Among 11 crystals that contain gallium, I looked for one with a formation energy of -0.46 eV/atom, within 0.06 eV/atom, calculating the formation energy with SevenNet-0 in SevenNet for one candidate at a time. From earlier calculations, the volume per atom of every candidate is already known. The values are as follows.

| candidate | structure | volume per atom (Å³) |
|---|---|---|
| GaHO2 | Pnma | 8.51 |
| Cr3GaP | Pm-3m | 15.10 |
| LaMgGa | P-62m | 25.56 |
| GaIn6P7 | R3m | 25.62 |
| Ga3AlN4 | Pm-3m | 9.39 |
| TiGaO3 | R3c | 10.63 |
| GaInO3 | R-3c | 11.28 |
| AlGa2Ag3Se6 | C2 | 25.65 |
| Al5GaSb6 | P3m1 | 30.23 |
| AlGaInN3 | Cc | 12.56 |
| Ga3InGe2S8 | C222 | 20.88 |

The search was guided by a trend seen in earlier results for crystals that contain gallium, namely that a larger volume per atom mostly comes with a higher formation energy.

I began with TiGaO3, whose formation energy came out as -2.33 eV/atom.

As the value was too low, I moved to Al5GaSb6, whose volume per atom of 30.23 Å³ is larger. It gave -0.18 eV/atom.

A straight line through the last two results puts the target at a volume per atom of about 27.68 Å³. Of the candidates left, AlGa2Ag3Se6 comes nearest, at 25.65 Å³, and it gave -0.50 eV/atom.

The search can stop here, as this crystal matches the target value, -0.46 eV/atom.